Which of the crystals that contain indium has the wanted estimated Vickers hardness

This entry looks for an estimated Vickers hardness of 4.94 GPa, to within 0.06 GPa, among 13 crystals that contain indium, calculating one candidate at a time with PET-MAD-S 1.6 in UPET. From earlier runs, the formation energy of each candidate is as follows.

```
candidate           formation energy (eV/atom)
GaIn3Sb2P2 (Cmm2)                        −0.25
GaIn2SbAs2 (I-4m2)                       −0.30
In3AsP2 (Imm2)                           −0.38
Al3GaInAs5 (R3m)                         −0.52
Al2In3Sb2P3 (Cm)                         −0.35
GaIn2B3Sb6 (P3m1)                         0.29
Ga3In2SbAs4 (R3m)                        −0.32
In3SbP2 (C222)                           −0.28
Al2GaIn2As5 (R3m)                        −0.46
Ga5InP6 (P3m1)                           −0.48
GaIn4As5 (I-4)                           −0.39
Ga2In2Sb3P (Fmm2)                        −0.24
In4As3P (P-43m)                          −0.38
```

For crystals that contain indium, past results show a higher formation energy usually together with a lower estimated Vickers hardness. Candidates are picked accordingly. First candidate: Al2In3Sb2P3, with an estimated Vickers hardness of 4.50 GPa. With the value too low, Al2GaIn2As5 comes next for its lower formation energy of −0.46 eV/atom, and it gives 4.94 GPa. That matches the target within tolerance, and the search ends with this crystal.